Which of the 15 crystals that contain calcium has an effective hole mass of 0.18 mₑ, to within 0.04 mₑ? The effective hole mass is calculated for one candidate at a time with PBE+D3(BJ) in CP2K.

Earlier calculations give the following values of minimum direct gap for the candidates.

| candidate | structure | minimum direct gap (eV) |
|---|---|---|
| Ca6SeSO4 | P-3m1 | 1.914 |
| Ca2Sb2Te5 | P-3m1 | 0.415 |
| CaCdF4 | P4/nmm | 2.867 |
| SrCa3Zn2N4 | Amm2 | 0.850 |
| CaMg2Cl6 | C2/m | 5.089 |
| Ca4Sb2O | I4/mmm | 1.108 |
| BaCaH4 | Pmn2_1 | 3.180 |
| SrCaPI | Pmm2 | 1.134 |
| CaH2O2 | P-3m1 | 4.247 |
| CaMg2Bi2 | P-3m1 | 0.596 |
| CaHgCl4 | P-4m2 | 1.730 |
| Ca2PF | P-3m1 | 0.437 |
| BaCaMgTeO6 | F-43m | 1.719 |
| Ca2PI | R-3m | 1.820 |
| Ca4SbI5 | I4/mmm | 1.931 |

In earlier results for crystals that contain calcium, crystals whose minimum direct gap is larger mostly have an effective hole mass that is larger as well. This trend steers the search. We begin with CaMg2Cl6, which gives 1.30 mₑ. As the value exceeds the target, a crystal with a smaller minimum direct gap is chosen next. This is SrCaPI, at 1.134 eV, and the result is 0.96 mₑ. Since the value is too high, Ca2Sb2Te5 is tried next because of its smaller minimum direct gap of 0.415 eV. Its result is 0.19 mₑ. This crystal meets the target of 0.18 mₑ, which concludes the search after three runs.